Out of 14 crystals of space group Cmm2, we want the one with a refractive index of 2.16, within 0.02. Candidates are calculated in turn with PBEsol, using VASP. For each candidate, the minimum direct gap is already known from earlier calculations, as listed here.

| candidate | minimum direct gap (eV) |
|---|---|
| Si2GeSnO8 | 2.393 |
| Zn3SnSe2S2 | 1.523 |
| Hf2SiGeO8 | 2.738 |
| TiSiSn2O8 | 2.001 |
| TaCu3Se2S2 | 2.097 |
| HfSiSn2O8 | 1.979 |
| Hf2TiSiO8 | 2.109 |
| Zr2TiSiO8 | 2.159 |
| Zr2SiGeO8 | 2.519 |
| Mg3HgSe2S2 | 1.466 |
| Ti2GeSnO8 | 1.566 |
| Ta2MoO8 | 1.604 |
| Zr2GeSnO8 | 2.492 |
| NbCu3Se2S2 | 1.888 |

We can use what is known for crystals of space group Cmm2. In earlier results, those with a larger minimum direct gap mostly had a lower refractive index, so that is how we pick. First up is Zr2GeSnO8, which gives 2.21. Too high. We move to a larger minimum direct gap and take Zr2SiGeO8, with 2.519 eV, which gives 2.20. Above the target, so a larger minimum direct gap is next: Hf2SiGeO8 with 2.738 eV. Result: 2.13. So here is where the search ends. Going by the results so far and the rule we searched with, the crystal we want should have a minimum direct gap between 2.519 eV and 2.738 eV. None of the untried candidates falls in that window. The closest we got was Hf2SiGeO8, at 2.13.